# Finding the pressure that gives Pt (fcc) a chosen density

Our task is to find the pressure at which Pt (fcc) has a density of 22.266 g/cm³, within 0.060 g/cm³. Calculations with r2SCAN, run in VASP 6.6.1, will answer it. The choice is restricted to 0, 4, 8 and 16 GPa, since these are the only settings at which a run can be made.

We begin at 0 GPa and obtain 21.125 g/cm³. So far the value is too low. Physics gives a clear hint here: pressure raises the density. Following that hint, we move to 4 GPa and obtain 21.425 g/cm³.

A straight line through the last two runs reaches the target at about 15.2 GPa. The nearest setting available is 16 GPa, which gives 22.230 g/cm³. That is close enough to the target of 22.266 g/cm³, so we stop.